The aim is to find, among 10 films with (001) faces, a crystal with a net spin moment per atom of 0.62 μB within 0.04 μB. Candidates are calculated one after another with r2SCAN in the unnamed code. These calculations start from structures that had already been relaxed with PBEsol.

The density of states near the Fermi level of each candidate is known from earlier calculations and is listed below.

```
candidate        crystal structure                     film  DOS within 0.2 eV of the Fermi level (states/eV per atom)
Co2Cu(001)                    P2/m                   18.2 Å                                                      0.656
FeCo2(001)                    Cmcm                   10.2 Å                                                      0.816
Sr2VO4(001)                 I4/mmm                   12.6 Å                                                      0.330
AlCo3Ru2(001)                    –  12 Å, Al at the surface                                                      1.002
CoCu3(001)                    C2/c                    7.0 Å                                                      0.463
AlCoRu(001)                      –   8 Å, Ru at the surface                                                      0.719
Ti3O5(001)                    Cmcm                   14.9 Å                                                      0.339
CoRu(001)                        –  12 Å, Ru at the surface                                                      1.258
AlInCo4Cu2(001)                  –   8 Å, In at the surface                                                      0.620
MnReGe2(001)                  P2_1                   14.4 Å                                                      0.525
```

Within films with (001) faces, those with a higher density of states near the Fermi level have mostly shown a larger net spin moment per atom in earlier results, and this guides the search.

The search begins with CoRu(001). Its net spin moment per atom is 0.84 μB. Too high. A lower density of states near the Fermi level should help, so AlCo3Ru2(001) (1.002 states/eV per atom) comes next and yields 0.78 μB. To bring the value down, the search moves to a lower density of states near the Fermi level. With 0.719 states/eV per atom, AlCoRu(001) is chosen, and it gives 1.22 μB. For AlCoRu(001), the result moved away from the target. This shows that the density of states near the Fermi level is not the whole story. The search goes on from here. Since the value is too high, we turn to Ti3O5(001), with a lower density of states near the Fermi level of 0.339 states/eV per atom. The result is 0.10 μB. A linear estimate from the last two results places the target near a density of states near the Fermi level of 0.515 states/eV per atom. The closest remaining candidate is MnReGe2(001) (0.525 states/eV per atom), which yields 0.61 μB. This crystal is the one that was looked for, and the search ends here.